The question here is which shear strain between [0001] and [11-20] gives MoN (P6_3/mmc) a mean nearest-neighbour distance of 2.1308 Å, within 0.0020 Å. We calculate the mean nearest-neighbour distance with r2SCAN, using the unnamed code. The calculations are possible at 0, +1.5, +3 and +4.5 % and at no other setting.

The search starts at 0 %, where the result is 2.1561 Å.

I start at one end of the range, and the result is too high. This leaves settings on one side only. With +3 %, the value becomes 2.1294 Å.

The result falls within the tolerance, so no further run is needed.

Interpolation between the runs places the exact value of 2.1308 Å at about +2.84 %.